We want to find the strain along [001] under uniaxial stress that brings the minimum optical phonon frequency of VCoSi (half-Heusler) to 311.7 cm⁻¹, with a tolerance of 0.8 cm⁻¹, using AM05 calculations in SIESTA 5.4.2. Runs are available only at 0, +1, +2 and +3 %, and no intermediate settings may be used.

Starting at 0 %, we find 313.3 cm⁻¹. The value from the first run, made at an extreme setting, is too high. Because no setting lies further out on that side, the search must turn toward the others, and the next run, with +2 %, gives 299.9 cm⁻¹. The target therefore lies between the results at 0 % and +2 %, so the next run is at +1 %, which lies between them. It gives 309.1 cm⁻¹. Both neighbouring settings, 0 % and +1 %, miss the target of 311.7 cm⁻¹, one from each side, and neither comes within the tolerance. We therefore take the closer, 0 %, with 313.3 cm⁻¹. A linear estimate between the two results suggests that the target would be met at about +0.4 %, a setting not among those available.

The following table brings the runs together in the order in which they were made, so the steps of the exercise can be followed at a glance.

| strain (%) | min. optical phonon at Γ (cm⁻¹) |
|---|---|
| 0 | 313.3 |
| 2 | 299.9 |
| 1 | 309.1 |